Finding a crystal with a given maximum gap near the Fermi level among tin-doped crystals

Among 12 tin-doped crystals, we look for one with a maximum gap near the Fermi level of 2.779 eV, within 0.100 eV. The maximum gap near the Fermi level is calculated for one candidate at a time with r2SCAN in the unnamed plane-wave code. Earlier calculations already provide the distance to the site's neighbours of each candidate, as listed below.

```
candidate    crystal structure                                                               defect  mean distance to neighbours (Å)
Al3GaSb2AsP                 Pm                                           Sn-doped, cell of 32 atoms                           2.6357
Al6As3P2N                 P31m                                           Sn-doped, cell of 36 atoms                           2.3584
Sr2ZnBiP                P2_1/m                                           Sn-doped, cell of 30 atoms                           2.6416
Al3In5As4P4                 Cm                                           Sn-doped, cell of 32 atoms                           2.6074
RuP3                       P-1                                           Sn-doped, cell of 48 atoms                           2.4501
AlGa2N3                   P3m1                                           Sn-doped, cell of 48 atoms                           2.0802
HgTe               zinc blende                                           Sn-doped, cell of 32 atoms                           3.0451
Pb2SeS                  P4/mmm                                           Sn-doped, cell of 32 atoms                           3.0180
GaAlP2                    P3m1                                           Sn-doped, cell of 36 atoms                           2.5355
BeAg2SiS4                  I-4                                           Sn-doped, cell of 40 atoms                           2.4047
Ca2Nb2O7                 Fd-3m                                           Sn-doped, cell of 44 atoms                           2.0418
Na3VO4                   I-42m  Sn-doped, +2.4% biaxial strain in the (001) plane, cell of 32 atoms                           1.9568
```

For tin-doped crystals, earlier results suggest a useful rule: where the distance to the site's neighbours is larger, the maximum gap near the Fermi level is mostly smaller. This helps decide which candidate to try.

The first candidate is Sn-doped GaAlP2, whose maximum gap near the Fermi level comes out at 1.609 eV.

The result is below the target. Turning to a crystal with a smaller distance to the site's neighbours, we pick Sn-doped AlGa2N3 (2.0802 Å) and get 2.491 eV.

Since the value falls short, the search moves to Sn-doped Na3VO4, whose distance to the site's neighbours of 1.9568 Å is smaller. It gives 3.890 eV.

A straight line through the last two results puts the target at a distance to the site's neighbours of about 2.0548 Å. Of the candidates left, Sn-doped Ca2Nb2O7 comes nearest (2.0418 Å), and it gives 2.712 eV.

This result is within the tolerance, and so this crystal is the answer to the search.